Among 10 crystals that contain indium, we search for one with a minimum direct gap of 0.27 eV within 0.05 eV, calculating each candidate separately with LDA in VASP 6.6.1. All geometries come from an earlier relaxation with r2SCAN.

We start from the mean atomic mass, which is known for all candidates:

\begin{tabular}{lrr}
\hline
candidate & structure & mean atomic mass (u) \\
\hline
GaIn3O6 & R3 & 51.0 \\
CaInAsSe & R3m & 77.2 \\
LaLuIn2O6 & I-42m & 64.0 \\
ScIn5N6 & P3m1 & 58.6 \\
Sc3Ga2InN6 & P3m1 & 39.4 \\
InGaZnO4 & R3m & 44.8 \\
GaIn2P3 & P3m1 & 65.4 \\
Hf2InCuO6 & R3 & 63.1 \\
InAgS2 & Pna2\_1 & 71.7 \\
MgInAsSe & R3m & 73.3 \\
\hline
\end{tabular}

Here we rely on earlier results for crystals that contain indium, in which a higher mean atomic mass mostly goes together with a smaller minimum direct gap.

Starting with LaLuIn2O6, the calculation gives a minimum direct gap of 2.15 eV.

To bring the value down, CaInAsSe is calculated (mean atomic mass 77.2 u, higher): 0.30 eV.

That result matches the target of 0.27 eV, and the search stops after two runs.